Among 11 crystals of space group Cmcm, we seek one whose volume per atom is 14.077 Å³ within 0.500 Å³, calculating candidates one by one with PET-OMat-S+D3(BJ) in UPET 0.3.1. The table gives the known mean atomic mass of every candidate.

```
candidate  mean atomic mass (u)
CuBiSCl2                     75
Ag2S                         83
ZrTe5                       122
SrZrO3                       45
K2NiAs2                      57
CuAgSe                       83
Na2Si2Se5                    55
La3ReO8                      61
CrSbO4                       40
La3NbO7                      57
YScInN3                      48
```

Earlier results show a trend among crystals of space group Cmcm: the mean atomic mass and the volume per atom mostly rise together, so a higher mean atomic mass points to a larger volume per atom. The candidates are chosen accordingly. For CuAgSe, the first candidate, the result is 18.589 Å³. The value is too high, which points to a lower mean atomic mass. The next candidate, La3ReO8 at 61 u, gives 14.020 Å³. The search therefore ends here, with this crystal as the one sought.